The 13 crystals that contain hafnium are searched for a formation energy of −1.333 eV/atom, within 0.100 eV/atom, by calculating one candidate at a time with PBE in SIESTA. Values of volume per atom for the candidates, taken from earlier calculations:

| candidate | structure | volume per atom (Å³) |
|---|---|---|
| ZrHfTi4V2Si8 | Cmmm | 15.1 |
| HfSiO4 | I4_1/amd | 11.0 |
| HfSiO4 | F-43m | 23.5 |
| HfTi | R-3m | 20.1 |
| ZrHfNi6 | P-6m2 | 13.0 |
| Hf2SiGeO8 | I-4m2 | 11.6 |
| Hf3Si3N8 | P-6 | 13.8 |
| Sr2HfRuO6 | P4/mbm | 13.1 |
| ZrHfTi2O8 | I-4 | 11.0 |
| HfPtSi | half-Heusler | 19.0 |
| Ba2Mg3ZrHfCo2 | Pm | 25.1 |
| ScZrHf2N | Cmcm | 18.9 |
| Ba2HfTiO6 | Fm-3m | 13.9 |

Among crystals that contain hafnium, those with a larger volume per atom have mostly had a higher formation energy in earlier results, and the choice of candidates follows this.

The search starts with Hf2SiGeO8, whose formation energy comes out as −2.890 eV/atom.

Too low, hence a larger volume per atom. ZrHfTi4V2Si8, at 15.1 Å³, gives −0.441 eV/atom.

A straight line through the last two results puts the target at a volume per atom of about 13.8 Å³. Of those left, Hf3Si3N8 comes nearest (13.8 Å³) and gives −1.288 eV/atom.

The value falls inside the tolerance, so the search stops with this crystal.